Which of the crystals that contain boron had the minimum direct gap we wanted

We had 13 crystals that contain boron and wanted one with a minimum direct gap of 2.53 eV, give or take 0.10 eV. Each candidate took its own r2SCAN calculation in VASP 6.6.1, one after the other. The table below gave the mean atomic mass of each candidate, known before the search started.

```
candidate          mean atomic mass (u)
GaB2SbAs2 (I-4m2)                 60.49
B4PN3 (Pm)                        14.53
Al3B5N8 (Cm)                      15.44
KLi2BN2 (I4/mmm)                  15.30
GaB2Sb2As (Imm2)                  68.30
AlGa4BN6 (P3m1)                   33.39
BaGaBO4 (Pnma)                    40.27
AlGaB2N4 (Cm)                     21.79
YGa2BN4 (P3m1)                    36.90
Al2B3P5 (R3m)                     24.13
AlB2P3 (I-4m2)                    23.59
BSbO4 (P3_121)                    32.76
KBe2BH2O3 (R32)                   13.11
```

We relied on a trend from earlier results for crystals that contain boron: a higher mean atomic mass mostly came with a smaller minimum direct gap. Our first calculation was for YGa2BN4 and gave a minimum direct gap of 2.09 eV. The value was too low. Next came BSbO4, a crystal with a lower mean atomic mass (32.76 u), and it gave 3.14 eV. Joining the last two results with a straight line, we put the target at a mean atomic mass of roughly 35.17 u. We took AlGa4BN6, the closest one left at 33.39 u, and got 2.88 eV. We stopped the search without a match. Going by the rule that guided it and what we had already computed, the mean atomic mass had to land between 33.39 u and 36.90 u to reach 2.53 eV. No candidate we hadn't tried yet sat in that window. Of everything we ran, AlGa4BN6 came closest, with 2.88 eV.